Crystals of space group P2/m screened for a target density

Which of 10 crystals of space group P2/m has a density of 6.326 g/cm³, within 0.080 g/cm³? The density is calculated for one candidate at a time, with vdW-DF-cx in SIESTA 5.4.2.

Each candidate's mean atomic mass is available beforehand and is shown in the table.

```
candidate  mean atomic mass (u)
PdWSe4                    101.0
TiPtTe2S2                  93.7
ZrTiSn2S8                  52.7
Al3In3Ni2                  67.8
PtWSe4                    115.8
PtWS4                      84.5
Ti3WO8                     38.0
WPbSe4                    117.8
ZrPtSe4                   100.4
Pb8SeS7                   122.6
```

Since earlier results for crystals of space group P2/m show that a higher mean atomic mass mostly comes with a higher density, the candidates are chosen with this in mind.

The search opens with Ti3WO8. Its density is 5.917 g/cm³.

Too low. We move to a higher mean atomic mass and take ZrTiSn2S8, whose mean atomic mass is 52.7 u. The result is 4.018 g/cm³.

Against expectation, the result for ZrTiSn2S8 is further from the target than before. Other factors besides the mean atomic mass must play a role. We continue. Since the value lies below the target, PdWSe4 follows, with its higher mean atomic mass of 101.0 u. It yields 7.902 g/cm³.

The last two results indicate, by a linear estimate, a mean atomic mass of roughly 81.4 u. Among those left, PtWS4 with 84.5 u is nearest, and its result is 7.679 g/cm³.

The result exceeds the target. The next candidate therefore has a lower mean atomic mass: Al3In3Ni2 (67.8 u), which gives 6.364 g/cm³.

Since this is within the tolerance, this crystal is the one that was looked for.